The aim is to find the biaxial strain in the (001) plane giving K2PtBr4 (P4/mmm) an effective electron mass of 0.78 mₑ, accurate to 0.01 mₑ. Each run is an r2SCAN calculation in VASP. The set of possible runs is fixed: -2, -1, 0, +1 and +2 %.

The first run, at +1 %, gives 0.75 mₑ. That is too low, and a single run does not show which way to go, so a second run is made at -1 %. It gives 0.70 mₑ. A linear estimate from the last two runs gives about +2.2 %. The nearest setting we can use is +2 %, and it yields 0.78 mₑ. The result lies within the tolerance, which ends the search after three runs.